## Finding the share of La replaced by Zr that gives LaSi (Cmcm) the wanted distance to the site's neighbours

For LaSi (Cmcm), we search for the share of La replaced by Zr that gives a distance to the site's neighbours of 3.47 Å, within 0.01 Å. Each run uses PBE in VASP 6.6.1. Only 0, 6.25, 12.5 and 25 % are available as settings for the runs.

The first run, at 12.5 %, gives 3.37 Å.

This is too low, and one run does not show which way to go, so we try 25 % next. It gives 3.33 Å.

The last step moves the result in the wrong direction. We turn back to 0 % and get 3.47 Å.

That is within the tolerance, so no further runs are needed.